## Search for the strain along [001] under uniaxial stress that gives Si2GeO6 (C2) the wanted transverse strain

At which strain along [001] under uniaxial stress does the transverse strain of Si2GeO6 (C2) reach 0.099 %, within 0.010 %? This was determined with rigid-ion Morse calculations in LAMMPS. Runs are restricted to -1.6, -0.8, +0.8 and +1.6 %.

The first run, at +0.8 %, gives −0.043 %. Given that a crystal that is stretched in one direction usually shrinks across it, and that the value so far is too low, the next setting is −1.6 %. It gives 0.185 %. Next, −0.8 % is chosen as the available setting nearest to −0.69 %, where a straight line through the last two results meets the target. It gives 0.093 %. This lies within the tolerance, so the search ends here.